For In (I-43d), which biaxial strain in the (001) plane gives a density of 7.249 g/cm³? A result within 0.005 g/cm³ counts. We find out with r2SCAN in VASP 6.6.1. The calculations can be done at -3, -2, -1 and 0 %. No other settings are available.

Our first setting is -2 %. It gives 7.269 g/cm³. The last value was too high. Since stretching a crystal usually lowers its density, the right move is toward -1 %. The result there is 7.250 g/cm³. The search ends here, after two runs, since this result meets the target within the tolerance.